Searching crystals of the CdI2 type for a chosen Fermi velocity

The task: find, among 9 crystals of the CdI2 type, a crystal whose Fermi velocity equals 4.05 ×10⁵ m/s to within 0.09 ×10⁵ m/s. LDA (VWN) calculations in FLEUR MaX-R8.1 handle one candidate at a time. We take the crystal structures from an earlier relaxation with r2SCAN+D3(BJ).

The mean atomic mass is known beforehand for every candidate, as the table shows.

| candidate | mean atomic mass (u) |
|---|---|
| MgSe2 | 60.75 |
| TaS2 | 81.69 |
| TiTe2 | 101.02 |
| VS2 | 38.35 |
| IrTe2 | 149.14 |
| TiSe2 | 68.60 |
| CoO2 | 30.31 |
| HfTe2 | 144.56 |
| TiS2 | 37.33 |

To choose candidates, we use a trend from earlier results: among crystals of the CdI2 type, a higher mean atomic mass mostly comes with a higher Fermi velocity.

The first candidate is HfTe2, and its Fermi velocity comes out as 4.28 ×10⁵ m/s.

The result exceeds the target. Next comes TiTe2, whose mean atomic mass is lower at 101.02 u, and it yields 3.98 ×10⁵ m/s.

The result satisfies the target 4.05 ×10⁵ m/s, so the search ends here. It takes two runs.